Our question is simple to state: what biaxial strain in the (0001) plane brings the mean nearest-neighbour distance of Ni2Pt (P-3m1) to 2.4763 Å, to within 0.0020 Å? Calculations with PBEsol in Quantum ESPRESSO 7.5 will tell us. Runs are available at -3, -2, -1 and 0 % and at no other settings.

Starting at 0 %, the calculation returns 2.4850 Å. The value so far is too high. We know that stretching a crystal usually moves its atoms apart, so the next setting to try is -2 %. It gives 2.4710 Å. The straight line through our last two points crosses the target near -1.2 %. Running at -1 %, the closest setting, gives 2.4794 Å. None of the available settings gives a result within the tolerance. The target of 2.4763 Å falls between the results for -2 % and -1 %, which are neighbours. The closest is -1 %, with 2.4794 Å. Linear interpolation between the two results suggests the target would be met at about -1.4 %.

Below is the full list of runs from the steps above, kept in the order in which they were made.

```
strain (%),mean nearest-neighbour distance (Å)
0,2.4850
-2,2.4710
-1,2.4794
```